Screening crystals that contain tantalum for a chosen effective electron mass

Among 12 crystals that contain tantalum, one with an effective electron mass of 0.76 mₑ, within 0.02 mₑ, is sought. Candidates are calculated one at a time with PBEsol in SIESTA 5.4.2.

The band gap of each candidate, known from earlier calculations, is listed below.

| candidate | band gap (eV) |
|---|---|
| Ta2MoO8 (Cmm2) | 1.002 |
| LuTa2AlO8 (Immm) | 2.475 |
| Ca2LaTaO6 (C2/m) | 3.323 |
| TaNbN2 (Imm2) | 0.384 |
| Sr2TaAlO6 (P4/mcc) | 2.711 |
| Ta2O5 (Pbam) | 2.915 |
| TaNbO5 (Pmn2_1) | 1.847 |
| Ca2TaBiO6 (I4/m) | 2.505 |
| TaAg3Te2Se2 (Cmm2) | 1.260 |
| TaFeSb (half-Heusler) | 0.839 |
| ScTaO4 (P-4m2) | 2.450 |
| TaNbH2O6 (R3) | 2.180 |

In crystals that contain tantalum, as earlier results show, the effective electron mass mostly rises with the band gap, being larger where the band gap is larger, and the choice follows this.

1. Starting with TaFeSb, the result is 0.33 mₑ.
2. The result is too low, which points to a larger band gap. The next candidate is therefore Ta2O5, with a band gap of 2.915 eV, and it gives 0.68 mₑ.
3. Since the result is too low, Ca2LaTaO6 is taken next, with its larger band gap of 3.323 eV. It gives 0.75 mₑ.

The result meets the target of 0.76 mₑ within the tolerance, so this is the crystal sought.